### Selecting from crystals that contain gallium by minimum direct gap

r2SCAN calculations in VASP, one candidate at a time, are used to find which of 10 crystals that contain gallium reaches a minimum direct gap of 1.37 eV within 0.08 eV. Earlier calculations give the volume per atom of each candidate:

```
candidate          volume per atom (Å³)
Ga2CuAuO4 (P-6m2)                11.531
GaIn3AsP3 (Amm2)                 24.957
GaBSbP (R3m)                     19.257
GaBAs2 (R3m)                     18.144
GaInAsP (P3m1)                   24.245
Ga2CuPSe2 (I-4m2)                21.279
La2AlGaO6 (R-3)                  11.348
Sc2GaInN4 (C2/m)                 11.285
AlGaIn4Sb6 (Cm)                  33.131
YScGa2N4 (R-3m)                  11.191
```

Earlier results for crystals that contain gallium show that a larger volume per atom mostly goes with a smaller minimum direct gap, which guides the choice.

The first candidate, Sc2GaInN4, gives 2.24 eV. This is too high, so a crystal with a larger volume per atom follows: GaBSbP (19.257 Å³), giving 1.41 eV. This is the crystal sought, found after two runs.